The task was to find the biaxial strain in the (001) plane at which the density of GeSn3O8 (Pmmm) reached 6.48 g/cm³, within 0.01 g/cm³. This was determined with PET-OMat-S calculations in UPET. Runs were possible only at -1.5, -1, -0.5 and 0 %.

The first run, at 0 %, gave 6.45 g/cm³. It was known that stretching a crystal usually lowers its density. As the current value was too low, the search moved to −1 %, which gave 6.56 g/cm³. The last two runs, joined by a straight line, indicated about −0.27 %. At −0.5 %, the closest available, the result was 6.50 g/cm³. Although 6.48 g/cm³ fell between the results for −0.5 % and 0 %, neither was within the tolerance, and these two settings were adjacent. The closest run was −0.5 %, which gave 6.50 g/cm³. By linear interpolation, the target corresponded to about −0.30 %.